Calculations with PET-OMat-S, run in UPET, are made one candidate at a time to find which of 14 crystals of four elements reaches a minimum optical phonon frequency of 99.1 cm⁻¹, within 4.0 cm⁻¹. The table lists the bulk modulus of each candidate, taken from earlier calculations.

```
candidate            bulk modulus (GPa)
Ta6VSiC4 (P-6m2)                 239.18
ZrTi2CN2 (I4mm)                  245.25
Y3Al3In2N8 (Pm)                  129.56
Al5Sb3AsP (R3m)                   55.79
Al4In4P3N5 (Pm)                  105.06
MnFeNi4Pt2 (Pmm2)                179.91
Li2NiP2O7 (Imma)                  30.65
TiTaSiGe (Pmn2_1)                139.74
Ti3Nb3SiGe2 (P-62m)              160.13
MnAlNiAu (Pmmm)                  114.52
GaAgHg2Te4 (I-42m)                35.40
AlCuAgPt (Pmmm)                  145.57
NaMgVO4 (Cmcm)                    82.27
ZrTiVC2 (R3m)                    165.41
```

Among crystals of four elements, a higher bulk modulus mostly goes with a higher minimum optical phonon frequency, according to earlier results. The search uses this to choose the next candidate.

1. The first candidate is Al5Sb3AsP, and its minimum optical phonon frequency comes out as 40.0 cm⁻¹.
2. This is too low, so a crystal with a higher bulk modulus is tried next: AlCuAgPt, whose bulk modulus is 145.57 GPa. It gives 80.2 cm⁻¹.
3. A linear estimate from the last two results places the target near a bulk modulus of 187.78 GPa. The closest remaining candidate is MnFeNi4Pt2 (179.91 GPa), which yields 98.0 cm⁻¹.

The search is complete. The 98.0 cm⁻¹ found for MnFeNi4Pt2 lies within the tolerance.